I now ask what biaxial strain in the (001) plane brings the volume per atom of Sc2TaVO8 (I-4) to 10.35 Å³, allowing a tolerance of 0.03 Å³. To find out, I carried out a series of PBEsol calculations in the unnamed code. The available data are limited to the settings -1.5, 0, +1.5 and +3 %.

The first run, at 0 %, gives 10.54 Å³. The value so far is too high. Since stretching a crystal usually gives it more volume, I move to −1.5 %, which gives 10.34 Å³. This meets the target of 10.35 Å³ within the tolerance, which concludes the search.